# Search over biaxial strain in the (001) plane for a prescribed band gap of AlGaCu2Te4 (I-4)

The question is at which biaxial strain in the (001) plane the band gap of AlGaCu2Te4 (I-4) equals 0.698 eV, to within 0.004 eV. It is answered by PBEsol calculations carried out in GPAW. Runs are available only at the following settings: -0.5, 0, +0.5 and +1 %.

Starting at 0 %, the result is 0.668 eV.

The value is too low, and the direction of change is not yet known. A second run at −0.5 % gives 0.695 eV.

The search is terminated: the tolerance is satisfied after two runs.